## A target mean nearest-neighbour distance among crystals that contain niobium

Among 13 crystals that contain niobium, a crystal with a mean nearest-neighbour distance of 2.089 Å within 0.030 Å is sought. The mean nearest-neighbour distance is calculated for one candidate at a time, with PET-MAD-S 1.6 in UPET. Each candidate is listed below with its known mean atomic mass.

\begin{tabular}{lr}
\hline
candidate & mean atomic mass (u) \\
\hline
NbMo (Imma) & 94.43 \\
Sr2NbAlO6 (Fm-3m) & 39.11 \\
NbP (rock salt) & 61.94 \\
Y2ScNb (Pmm2) & 78.92 \\
SrTa2NbC6 (Cm) & 61.45 \\
HfNbC2 (P-6m2) & 73.85 \\
Nb3Au (Pm-3n) & 118.92 \\
Nb2WMo3 (P3m1) & 109.58 \\
TaNb3B4 (Pm-3m) & 62.86 \\
ZrTi2Nb2N5 (R3m) & 44.28 \\
TiNbCN (P3m1) & 41.70 \\
Nb6SiC2N3 (Amm2) & 54.30 \\
NbSbF (R3m) & 77.89 \\
\hline
\end{tabular}

For crystals that contain niobium, earlier results indicate that the mean nearest-neighbour distance is mostly larger where the mean atomic mass is higher. Candidates are chosen accordingly.

1. A value of 2.204 Å is calculated for the first candidate, TiNbCN.
2. As the last value lies above the target, Sr2NbAlO6, with a lower mean atomic mass of 39.11 u, follows. It yields 2.088 Å.

The target of 2.089 Å is met, so this is the crystal that was looked for.